### Search among crystals that contain rubidium for a target band gap

Sought: a crystal among 11 crystals that contain rubidium whose band gap is 8.729 eV, within 0.300 eV. The band gap is obtained with G0W0@PBEsol in VASP 6.6.1, for one candidate at a time. Relaxation of the crystal structures had been carried out with PBE in advance.

Below, the mean atomic mass, already known for every candidate, is listed.

| candidate | structure | mean atomic mass (u) |
|---|---|---|
| RbClO3 | R3m | 33.8 |
| RbI | CsCl type | 106.2 |
| RbClO4 | F-43m | 30.8 |
| CsRbCl2O6 | R3m | 38.5 |
| CsRbGeF6 | F-43m | 45.0 |
| CsRbSiF6 | F-43m | 40.1 |
| RbSnBr3 | cubic perovskite | 88.8 |
| RbKSn2O3 | R-3m | 58.6 |
| Rb5ICl4 | P4/mmm | 69.6 |
| Rb2ScInF6 | Fm-3m | 44.5 |
| RbLiSO | P3m1 | 35.1 |

The choice was guided by earlier results for crystals that contain rubidium, in which the band gap is mostly smaller where the mean atomic mass is higher. The search begins with RbI, which gives 5.304 eV. The last value lies below the target. Moving to a lower mean atomic mass, RbSnBr3 (88.8 u) is calculated, and 1.206 eV is obtained. The result for RbSnBr3 has moved away from the target, against the rule of thumb, so the mean atomic mass is not all that counts. The search is continued. Since the value is too low, a candidate with a lower mean atomic mass is chosen. RbClO3 (33.8 u) gives 8.465 eV. The target of 8.729 eV is matched within the tolerance by this crystal, and the search was closed after three runs.